**A mean nearest-neighbour distance to order: picking from crystals of space group I4mm**

To find which of 13 crystals of space group I4mm reaches a mean nearest-neighbour distance of 1.893 Å, to within 0.030 Å, the candidates go through rev-vdW-DF2 calculations in VASP 6.6.1 one at a time. We already have the mean atomic mass of each crystal, as listed here.

| candidate | mean atomic mass (u) |
|---|---|
| Hg2ICl | 140.88 |
| ZnCd2SnO4 | 59.11 |
| ZnCu2SnO4 | 46.90 |
| ZnGe2SnO4 | 49.17 |
| LaAl3Cu | 56.68 |
| InCuSi | 68.82 |
| TiCuPbO4 | 54.66 |
| InCuSn | 99.03 |
| MnAsO3 | 35.57 |
| LaAl3Pt | 82.99 |
| InAuSi | 113.29 |
| GeSn3O4 | 61.59 |
| InAgSi | 83.59 |

The search is guided by earlier results for crystals of space group I4mm, in which a higher mean atomic mass usually came with a larger mean nearest-neighbour distance.

Calculated first, GeSn3O4 yields a mean nearest-neighbour distance of 2.150 Å.

The result lies above the target. We move to a crystal with a lower mean atomic mass, MnAsO3 (35.57 u), and get 1.893 Å.

This is the crystal the search was looking for, found after two runs.